Searching over the biaxial strain in the (11-20) plane for a target volume per atom in TaSi2 (P6_222)

In this example we ask at which biaxial strain in the (11-20) plane the volume per atom of TaSi2 (P6_222) reaches 13.86 Å³, within 0.03 Å³. We answer the question with calculations using PET-MAD-S 1.6 in UPET. Only the settings -2.25, -1.5, -0.75 and 0 % are available for the calculations.

To begin with, we try −0.75 %, and the result is 14.05 Å³.

The current value is too high. From physics we expect the following: stretching a crystal usually gives it more volume. Following this, we continue with −1.5 % and obtain 13.88 Å³. The value agrees with the target of 13.86 Å³ within the tolerance, which concludes the search after two runs.